Which of 9 point defects in crystals that contain indium has a defect formation energy of 2.09 eV, within 0.20 eV? The defect formation energy is calculated with PBE in VASP, one candidate at a time.

Earlier calculations already provide the outward shift of the neighbours for each candidate. These values are:

| candidate | crystal structure | defect | mean outward shift of neighbours (Å) |
|---|---|---|---|
| In2O3 | Ia-3 | In vacancy (site 1 of 2), cell of 39 atoms | 0.2 |
| AlGa2InO6 | Cm | O vacancy (next to 2 Al), cell of 29 atoms | 0.1 |
| AlInCdTe4 | I-4 | Al-on-In antisite, cell of 35 atoms | -0.2 |
| Sc2In | P6_3/mmc | In vacancy, cell of 35 atoms | -0.2 |
| GaInN2 | P-4m2 | Ga-on-In antisite, cell of 32 atoms | -0.2 |
| Sc3InN4 | Pmmm | N vacancy (site 3 of 3), cell of 31 atoms | 0.0 |
| Al2Ga3InN6 | P3m1 | N vacancy (site 1 of 6), cell of 35 atoms | 0.0 |
| GaIn5N6 | P3m1 | N vacancy (site 1 of 6), cell of 35 atoms | 0.0 |
| Sc2InN3 | I4/mmm | In-on-Sc antisite, cell of 30 atoms | 0.1 |

Within point defects in crystals that contain indium, earlier results link a larger outward shift of the neighbours to a higher defect formation energy in most cases. Candidates are chosen with this in mind.

First, the In-on-Sc antisite in Sc2InN3 is calculated. Its defect formation energy is 4.51 eV. To bring the value down, the N vacancy in Sc3InN4 is chosen for its smaller outward shift of the neighbours of 0.0 Å. It yields 2.14 eV. This crystal fits the requirement within the tolerance, which completes the search after two runs.